# Selecting among crystals of space group P3m1 by volume per atom

Which of the 12 crystals of space group P3m1 has a volume per atom of 22.38 Å³? A result within 0.60 Å³ is accepted, and the volume per atom is obtained for each candidate separately from PBE+D3(BJ) calculations in the unnamed plane-wave code. The search is guided by the mean atomic mass, which is known for each candidate and given in the table below.

\begin{tabular}{lr}
\hline
candidate & mean atomic mass (u) \\
\hline
BaAlSiH & 48 \\
NiPdIrWMo & 127 \\
C3N & 13 \\
ZrF2 & 43 \\
Li2SnF3 & 32 \\
ZnGaSiH & 41 \\
CaPt4S8 & 83 \\
MoS2 & 53 \\
CdS & 72 \\
Zr2BAs3 & 70 \\
ZrBiSe3 & 107 \\
KBF3 & 21 \\
\hline
\end{tabular}

For crystals of space group P3m1, earlier results indicate that the volume per atom is mostly larger where the mean atomic mass is higher. This trend is used in choosing the next candidate.

The first candidate is Li2SnF3, and its volume per atom is found to be 11.70 Å³.

The value lies below the target. A candidate with a higher mean atomic mass is therefore needed, and CaPt4S8, with 83 u, is calculated, giving 22.18 Å³.

This crystal is therefore the one sought, and the search is ended.